Calculations with HSE06@PBE in GPAW were used to find the pressure at which the band gap of SrTe (rock salt) is 2.253 eV, within 0.010 eV. Before these calculations, all crystal structures were relaxed with PBEsol. Only 0, 1, 2 and 4 GPa can be run, and nothing in between.

The initial calculation at 0 GPa gives 2.403 eV.
Too high at the extreme setting means the remaining settings are all on one side. The next run uses 2 GPa and returns 2.252 eV.
That is within the tolerance of the target, so the search stops here after two runs.